# MnFe2Co8Ni (Cmm2): solving for the biaxial strain in the (001) plane at a wanted maximum atomic spin moment

Target: maximum atomic spin moment of MnFe2Co8Ni (Cmm2) equal to 2.826 μB within 0.010 μB, varying biaxial strain in the (001) plane. Method PBE, code VASP. There are no runs outside -3.6, -2.4, -1.2 and 0 %, so intermediate settings cannot be checked.

I began at 0 % and got 2.884 μB.

Too high at the extreme setting means the remaining settings are all on one side. The next run uses -1.2 % and returns 2.822 μB.

That is within the tolerance of the target, so the search stops here after two runs.

Interpolated between the runs, 2.826 μB exactly corresponds to about -1.12 %.